Selecting from crystals of space group C2/m by formation energy

The search covers 10 crystals of space group C2/m and looks for a formation energy of -1.76 eV/atom, allowing 0.02 eV/atom. Candidates are calculated singly with optPBE-vdW, using VASP 6.6.1.

As a starting point, the workflow draws on earlier calculations of the mean nearest-neighbour distance, listed here for every candidate.

\begin{tabular}{lr}
\hline
candidate & mean nearest-neighbour distance (Å) \\
\hline
GeO2 & 1.9168 \\
LaInAu2O4 & 2.1061 \\
IrGe & 2.5324 \\
LaGaAu2O4 & 2.0528 \\
Y2AlCu3O6 & 1.9361 \\
LaAlAu2O4 & 2.0224 \\
Sc2InCu3O6 & 1.9341 \\
YAl2Cu3O6 & 1.9195 \\
SrCa2Te3 & 3.2219 \\
ScIn2Cu3O6 & 1.9421 \\
\hline
\end{tabular}

The choice is guided by earlier results for crystals of space group C2/m, where the formation energy is mostly higher when the mean nearest-neighbour distance is larger. The first candidate is IrGe, whose formation energy comes out as -0.17 eV/atom. This is too high, so the next candidate should have a smaller mean nearest-neighbour distance. The choice is GeO2, whose mean nearest-neighbour distance is 1.9168 Å, and it gives -1.75 eV/atom. This crystal is therefore the one the search was looking for, and the search ends after two runs.